For ZnSn3O4 (P4mm), the aim is to locate the pressure at which the density equals 6.42 g/cm³ within 0.04 g/cm³. The runs below were done with rVV10 in the unnamed code. Calculations for this entry are available only at 0, 1.5, 3, 4.5 and 6 GPa.

At 0 GPa, the starting point, the calculation yields 5.56 g/cm³. So far the result is too low. It is known that pressure raises the density, so 1.5 GPa is the natural next step, and it gives 5.86 g/cm³. Taking a straight line through the previous two runs, the target falls at about 4.3 GPa, and the closest setting that can be used, 4.5 GPa, produces 6.26 g/cm³. A straight line through the last two runs reaches the target at about 5.7 GPa. The nearest available setting is 6 GPa, which gives 6.42 g/cm³. This result lies within the tolerance, and the search ends.

The table that follows lists each of these runs in turn, in the order they were made.

| pressure (GPa) | density (g/cm³) |
|---|---|
| 0 | 5.56 |
| 1.5 | 5.86 |
| 4.5 | 6.26 |
| 6 | 6.42 |